This part records a search among 11 crystals that contain manganese for an effective electron mass of 1.01 mₑ, within 0.06 mₑ. Each candidate was calculated on its own with PBEsol in Quantum ESPRESSO 7.5. For reference, this table shows the band gap of each candidate from earlier calculations.

| candidate | structure | band gap (eV) |
|---|---|---|
| MgMnTeSe | Pmm2 | 0.6 |
| Cs2MnH5F | I4mm | 1.7 |
| Mn2SeSO8 | Amm2 | 0.6 |
| MgMn2O4 | Fddd | 0.9 |
| Sr3VMnO8 | R3m | 1.0 |
| MnNiAs2O6 | R3m | 0.5 |
| MnCd2S3 | Imm2 | 0.4 |
| MnCuO2 | P-1 | 0.6 |
| ZrTiMn2O6 | R3 | 1.4 |
| Mn4ZnCdO8 | F222 | 0.8 |
| VMnCuO4 | Cmcm | 0.4 |

The choice of candidates follows earlier results for crystals that contain manganese: there, those whose band gap is larger mostly have an effective electron mass that is larger as well.

The search began with MnCd2S3, which gave an effective electron mass of 0.08 mₑ. Too low. I picked MgMn2O4 next, with a larger band gap of 0.9 eV, and obtained 0.98 mₑ. This crystal is the one I was looking for, so the search ends here.